At what strain along [100] under uniaxial stress does the uniaxial stress of ScAlN2 (P4/mmm) come to 3.82 GPa, within 0.90 GPa? I answered this with PBEsol calculations in VASP 6.6.1. For this part of the report, the only settings that could be modelled were -2, -1, +1 and +2 %.

The first run, at +2 %, gives 8.29 GPa. It is known that more stretching needs more tensile stress. As the result up to this point was too high, this pointed towards −1 %, which gave −4.57 GPa.

A straight line through the last two runs reaches the target at about +1.0 %. The nearest available setting is +1 %, which gives 4.28 GPa. This lies close enough to the target of 3.82 GPa, and the search was therefore stopped after three runs.

All the calculations mentioned so far are collected in the table below, in chronological order.

| strain (%) | uniaxial stress (GPa) |
|---|---|
| 2 | 8.29 |
| −1 | −4.57 |
| 1 | 4.28 |